# The mean nearest-neighbour distance of Si5GeN8 (Pm) as a function of biaxial strain in the (010) plane: work so far

We want to find the biaxial strain in the (010) plane at which the mean nearest-neighbour distance of Si5GeN8 (Pm) comes to 1.7368 Å, to within 0.0020 Å, using PET-OMAD-S calculations in UPET. The setup allows runs at -3, -2, -1 and 0 % only, and nothing in between.

The first run, at 0 %, gives 1.7426 Å. Our current value was too high. Physics helps here: stretching a crystal usually moves its atoms apart. That fixes the side of the next setting, −1 %, and the run there gave 1.7323 Å. Settings −1 % and 0 % sit next to each other and their results enclose the target of 1.7368 Å. Neither is close enough to count. The nearer one is −1 %, which gave 1.7323 Å. Drawing a straight line between the two results, the target would be met at roughly −0.6 %.